# Finding the pressure at which ScTaGe2O6 (Fm-3m) reached a chosen density

We searched for the pressure at which ScTaGe2O6 (Fm-3m) had a density of 6.221 g/cm³, allowing a deviation of 0.008 g/cm³. All runs used PBEsol in GPAW 26.7.0. We restricted ourselves to 0, 1.5, 3 and 4.5 GPa, because no calculations could be carried out at any other setting.

At 0 GPa, the first calculation gave 6.123 g/cm³. At this point the value was too low. We knew that pressure raises the density, so we chose 3 GPa as the next setting, on the side that this pointed to. It gave 6.225 g/cm³. Since this was close enough to the target of 6.221 g/cm³, no further runs were needed. An interpolation between the runs put the exact value of 6.221 g/cm³ at about 2.88 GPa.